For 9 films with (10-10) faces, the task is to find one whose electron affinity equals 1.46 eV within 0.07 eV, by calculating the electron affinity of single candidates in VASP with PBEsol. Values of band gap from earlier calculations are given for all candidates in the following table.

| candidate | crystal structure | film | band gap (eV) |
|---|---|---|---|
| VAlC2(10-10) | P6_3mc | 14.3 Å | 0.000 |
| LiAgCl2(10-10) | R-3m | 5.4 Å | 2.488 |
| BeO(10-10) | wurtzite | 7.0 Å | 5.666 |
| ScAl2Ga3N6(10-10) | P31m | 9.7 Å | 2.276 |
| Pb3Te2Se(10-10) | P-3m1 | 7.8 Å | 0.543 |
| Li6SbAs(10-10) | R-3m | 6.5 Å | 0.476 |
| AlSb(10-10) | wurtzite | 11.3 Å | 0.964 |
| GaInCu2O4(10-10) | P-3m1 | 8.2 Å | 0.390 |
| GaSb(10-10) | – | 11 Å, Sb at the surface | 0.372 |

Earlier results for films with (10-10) faces show that those with a larger band gap mostly have a smaller electron affinity. This is used to guide the choice of candidates.

Li6SbAs(10-10) was calculated first and yielded 2.87 eV. Since the value was above the target, LiAgCl2(10-10) was tried next, with a larger band gap of 2.488 eV. The result was 3.52 eV. Against the expected trend, LiAgCl2(10-10) moved the value further from the target. Factors other than the band gap therefore play a part, and the search goes on. To bring the value down, the search moved to a larger band gap: BeO(10-10), with 5.666 eV, gave 1.42 eV. This crystal reproduces 1.46 eV within the tolerance and is therefore the one that was looked for.